To find the biaxial strain in the (001) plane for which the Drude plasma energy of Rh (fcc) is 10.40 eV (within 0.01 eV), I ran a series of PBEsol calculations in the unnamed code. Only -3, -2, -1 and 0 % can be used as settings.

The first run, at 0 %, gives 10.20 eV. The value from the first run, taken at an end of the range, was too low. The settings left to try all lie on the same side of it. Of these, −1 % is next, with a result of 10.31 eV. Drawing a straight line through the two most recent results puts the target at roughly −1.8 %. The nearest setting I can use is −2 %. It gives 10.40 eV. That is close enough to the target of 10.40 eV, and no further runs were needed.

The following table gives the complete sequence of runs described above.

```
strain (%)  Drude plasma energy (eV)
0                              10.20
−1                             10.31
−2                             10.40
```